We seek a crystal with a density of 13.7 g/cm³, within 0.5 g/cm³, among 11 crystals of two elements. Each candidate is calculated in turn with EAM, using LAMMPS 22 Jul 2025.

The following table gives the known mean atomic mass of each candidate.

| candidate | mean atomic mass (u) |
|---|---|
| FeNi7 (C2/m) | 58.34 |
| Al5Cu (Pmmm) | 33.08 |
| ZrPt8 (I4/mmm) | 183.54 |
| AuPd3 (Fm-3m) | 129.06 |
| ZrTi3 (P6_3/mmc) | 58.71 |
| AgPt (I4_1/amd) | 151.48 |
| CoCu (Pmm2) | 61.24 |
| NiCu3 (R-3m) | 62.33 |
| TiCo2 (cubic Laves) | 55.24 |
| AgAu2 (CdI2 type) | 167.27 |
| Cu4Pt (R-3m) | 89.85 |

Earlier work on crystals of two elements links the mean atomic mass to the density. Where the mean atomic mass is higher, the density is mostly higher as well. This guides the selection. For the first candidate, FeNi7, the density is 8.8 g/cm³. The result is below the target. Moving to a higher mean atomic mass leads to Cu4Pt, whose mean atomic mass is 89.85 u. The calculation gives 12.2 g/cm³. The value falls short of the target, so the search moves to a higher mean atomic mass. The next candidate, AuPd3, has 129.06 u. It yields 13.7 g/cm³. This is the crystal that was looked for. No further candidate needs to be examined.